Search over 12 crystals that contain oxygen for a density of 5.886 g/cm³ within 0.200 g/cm³. Method: MACE-MPA-0 in MACE 0.3.16, one candidate per run. Each candidate's mean atomic mass is known beforehand and given below.

<table>
<tr><th>candidate</th><th>mean atomic mass (u)</th></tr>
<tr><td>Hf2SnPbO6 (P4/mmm)</td><td>77.9</td></tr>
<tr><td>Na2SnO3 (Cmcm)</td><td>35.4</td></tr>
<tr><td>Re2WMoO12 (P4mm)</td><td>52.8</td></tr>
<tr><td>CaHfSnPbO6 (Pmm2)</td><td>64.0</td></tr>
<tr><td>Sr2ZrTiO6 (Pmm2)</td><td>41.0</td></tr>
<tr><td>SrLaZr2O6 (I-42m)</td><td>50.5</td></tr>
<tr><td>GaInCuO4 (R3m)</td><td>44.6</td></tr>
<tr><td>Mg2Pt3O8 (R-3m)</td><td>58.6</td></tr>
<tr><td>Sc3GaCu2O8 (R-3m)</td><td>32.8</td></tr>
<tr><td>RbTiSeO (Pmm2)</td><td>57.1</td></tr>
<tr><td>BaSrZr2O6 (Amm2)</td><td>50.3</td></tr>
<tr><td>KAsO2 (R-3m)</td><td>36.5</td></tr>
</table>

The choice is guided by earlier results for crystals that contain oxygen: a higher mean atomic mass mostly means a higher density.

First: CaHfSnPbO6, giving 7.524 g/cm³. To come down, the search turns to a lower mean atomic mass: SrLaZr2O6 (mean atomic mass 50.5 u) yields 5.858 g/cm³. This is the crystal sought. The search took two runs.